LiZnAs (half-Heusler): vary pressure until the lattice parameter a is 5.594 Å (tolerance 0.020 Å). Calculated with PBEsol using VASP. Runs are available only at 0, 4, 8, 12 and 16 GPa.

Start at 0 GPa. Result: 5.882 Å. 8 GPa was chosen next because pressure usually shortens the lattice parameters and the value so far is too high. It gives 5.680 Å. From a linear fit to the last two runs, target near 11.4 GPa. Closest setting 12 GPa gives 5.606 Å. This is within the tolerance around the target of 5.594 Å, so the search ends here after three runs.